Calculations with PBE in VASP 6.6.1 are used to determine the biaxial strain in the (001) plane at which the minimum direct gap of GaAlP2 (P-4m2) equals 1.665 eV, within 0.010 eV. Calculations are available only at the following settings: -1, 0, +1 and +2 %.

A first calculation at 0 % gives 1.713 eV. This is above the target, and a single run does not show which way to go, so a second run is made at +1 %. It gives 1.671 eV. This meets the target within the tolerance. In total, two runs were needed.